I looked for a band gap of 2.96 eV, within 0.10 eV, among 11 crystals of space group Imm2. Each candidate was calculated in turn, using PBE in CP2K 2026.2. Before these runs, the structures were relaxed with a different method, r2SCAN.

The mean atomic mass is already known for every candidate. Here it is:

```
candidate   mean atomic mass (u)
Hf2Ti2NbC5                  60.6
NaLaZr2O6                   44.0
SrGe6N8                     42.4
MgSc2PbO6                   41.7
SrSn6N8                     60.8
Ta4Si7Ge                    82.8
SrSi6N8                     24.5
YScInN3                     48.5
TaNbP2                      84.0
CaGe6N8                     39.2
MgZn2Te3                    89.6
```

For crystals of space group Imm2, earlier results show a clear trend. A higher mean atomic mass usually means a smaller band gap. So I picked candidates with that in mind.

1. TaNbP2 came first, with a result of 0.00 eV.
2. The value was too low, so the next candidate needed a lower mean atomic mass. CaGe6N8 has 39.2 u. Its result was 3.00 eV.

This one fits, so I stopped here.